The task is to find the biaxial strain in the (001) plane at which the maximum zone-centre phonon frequency without LO shift of Cs2BrCl (P4/mmm) reaches 87.55 cm⁻¹, within 1.00 cm⁻¹. Calculations with PBEsol in VASP 6.6.1 answer this. Calculations are available only at -3, -1.5, 0, +1.5 and +3 %.

The starting point is 0 %. There the value is 93.51 cm⁻¹. This is above the target. A second point is needed to see the trend. At +3 % the value is 82.12 cm⁻¹. The straight line through the last two points gives +1.6 %. The nearest possible setting is +1.5 %. There the value is 87.52 cm⁻¹. This is within the tolerance. The search ends here.